There are 12 crystals of space group I-4 that contain sulfur to choose from, and the goal is a band gap of 2.32 eV within 0.09 eV. Candidates are calculated in turn with PBEsol in GPAW. All geometries come from an earlier relaxation with r2SCAN.

The following list gives the mean atomic mass of each candidate, known in advance.

```
candidate,mean atomic mass (u)
InPS4,46
TlFeAg2S4,76
Li2BeSnS4,34
BeAu2SnS4,81
ScAlCuAgS4,46
ScTlAg2S4,74
TiSnS4,49
InTlTeS4,82
ZnGa2S4,48
Al2CuAuS4,55
BeAg2SnS4,59
HfZnCu2S4,62
```

Earlier results for crystals of space group I-4 that contain sulfur show that those with a higher mean atomic mass mostly have a smaller band gap. That guides the choice of the next candidate.

1. Starting with Li2BeSnS4, the calculated band gap is 2.50 eV.
2. That is too high, so the next pick has a higher mean atomic mass: InPS4, with 46 u. It gives 2.33 eV.

That result is within the tolerance of the target, so this is the crystal the search was after.